This search uses revPBE in SIESTA 5.4.2 to find the biaxial strain in the (100) plane at which ZrHfO4 (P2_1) reaches an effective electron mass of 1.372 mₑ within 0.010 mₑ. Keep in mind that a different method, PBE, was used to relax the crystal structures before these calculations were done. The calculations can only be run at the following settings: -0.8, 0, +0.8 and +1.6 %.

At 0 %, the starting point, the calculation yields 1.520 mₑ.

The value is above the target. With only one point we cannot yet say in which direction to move, so we try +0.8 % next and get 1.451 mₑ.

Assuming the result changes linearly through the last two runs, the target lies at about +1.72 %. Using the nearest possible setting, +1.6 %, we obtain 1.374 mₑ.

That is close enough to the target of 1.372 mₑ, and no further runs were needed. In total the search took three runs.

To see the runs side by side, the table below gives each of them in the order it was carried out.

| strain (%) | electron mass (mₑ) |
|---|---|
| 0 | 1.520 |
| 0.8 | 1.451 |
| 1.6 | 1.374 |